Which of these 12 crystals that contain selenium has a density of 5.709 g/cm³, within 0.100 g/cm³? We calculate the density one candidate at a time, using PET-OMat-S+D3(BJ) in UPET 0.3.1. The mean atomic mass of each candidate is already known:

<table>
<tr><th>candidate</th><th>structure</th><th>mean atomic mass (u)</th></tr>
<tr><td>Cd4Te3Se</td><td>P-43m</td><td>113.9</td></tr>
<tr><td>Zr2SeS3</td><td>P3m1</td><td>59.6</td></tr>
<tr><td>Bi4Se5S</td><td>Pm</td><td>126.3</td></tr>
<tr><td>CdCu4HgSi2Se8</td><td>Pm</td><td>78.4</td></tr>
<tr><td>Be2Cd3Se4S</td><td>I-4m2</td><td>70.3</td></tr>
<tr><td>Al2SeS</td><td>R3m</td><td>41.2</td></tr>
<tr><td>In4Se3S</td><td>Cm</td><td>91.0</td></tr>
<tr><td>Cd4Te2SeS</td><td>R3m</td><td>102.0</td></tr>
<tr><td>SiSeS</td><td>P3m1</td><td>46.4</td></tr>
<tr><td>Mo2SeS3</td><td>Cm</td><td>61.2</td></tr>
<tr><td>Al4Se3S</td><td>R3m</td><td>47.1</td></tr>
<tr><td>K2VAgSe4</td><td>Fddd</td><td>69.1</td></tr>
</table>

Earlier results for crystals that contain selenium show that a higher mean atomic mass mostly goes with a higher density. This guides the choice. Run 1 is Zr2SeS3. The density comes out at 4.401 g/cm³. Too low, so we look for a higher mean atomic mass. In4Se3S has 91.0 u. It gives 5.301 g/cm³. Linear estimate from the last two results: mean atomic mass near 105.2 u. Closest remaining candidate: Cd4Te2SeS, at 102.0 u. Result: 5.526 g/cm³. By a straight line through the last two results, the target lies near 110.9 u in mean atomic mass. Cd4Te3Se is closest at 113.9 u. It gives 5.706 g/cm³. This is the crystal that was looked for. The search ends after four runs.